# Search among crystals that contain ruthenium for a target mean nearest-neighbour distance

We search 13 crystals that contain ruthenium for a mean nearest-neighbour distance of 2.738 Å within 0.010 Å. The mean nearest-neighbour distance of each candidate is calculated separately with PBE in CP2K. Below, each candidate is listed with its known mean atomic mass.

```
candidate	mean atomic mass (u)
TiAl2Ru3 (P4/mmm)	67.51
RuRe (R-3m)	143.64
TiNbAl3RhRu4 (Amm2)	72.89
Ga5Co2Ru3 (R-3m)	76.97
ZrRuSi2 (Pmc2_1)	62.12
CsGaRu2O6 (P4/mmm)	50.08
TaCu2Ru (P4/mmm)	102.28
CoRu2Si6 (P-3m1)	47.73
Ru2Mo (cubic Laves)	99.36
NiCuRu2 (P3m1)	81.09
Pt2Ru2Si3Ge (Pm)	93.65
LiCrRu2 (Heusler)	65.27
TiTa2Ru3 (P4/mmm)	118.83
```

Earlier results for crystals that contain ruthenium show that those with a higher mean atomic mass mostly have a larger mean nearest-neighbour distance. This guides the choice among the candidates.

1. The first candidate is ZrRuSi2, with a mean nearest-neighbour distance of 2.513 Å.
2. Too low a result calls for a higher mean atomic mass. The candidate Pt2Ru2Si3Ge, at 93.65 u, gives 2.444 Å.
3. The rule of thumb fails for Pt2Ru2Si3Ge, whose result moved away from the target. The mean atomic mass does not account for everything. Since the value is too low, RuRe is taken next for its higher mean atomic mass of 143.64 u. The result is 2.732 Å.

This value is within the tolerance. The search ends with this crystal, after three runs.